### Which value of the strain along [0001] under uniaxial stress gives Mo2N (R-3m) the wanted volume per atom

Using PBEsol in VASP, we searched for the strain along [0001] under uniaxial stress at which Mo2N (R-3m) has a volume per atom of 11.80 Å³, within 0.01 Å³. Only -0.75, 0, +0.75 and +1.5 % are available as settings for the runs.

At 0 %, the result is 11.77 Å³. It is known that stretching a crystal usually gives it more volume. The result so far was too low, so the next setting was +0.75 %. This gave 11.80 Å³. This is within the tolerance, and the search ends.